We ask at which pressure the density of SiC (wurtzite) reaches 3.31 g/cm³, within 0.01 g/cm³, and answer this with r2SCAN calculations in VASP. It should be kept in mind that the calculations were restricted to 0, 2, 4 and 6 GPa.

Starting at 0 GPa, the result is 3.22 g/cm³. The current value is too low, and the physics offers a clear guide here: pressure raises the density. Following this, the search turns to 2 GPa, where the value is 3.25 g/cm³. From a linear estimate based on the last two runs, the target should lie near 6.0 GPa. A run at the nearest available setting, 6 GPa, gives 3.31 g/cm³. The value falls within the tolerance, and the search stops here, having used three runs.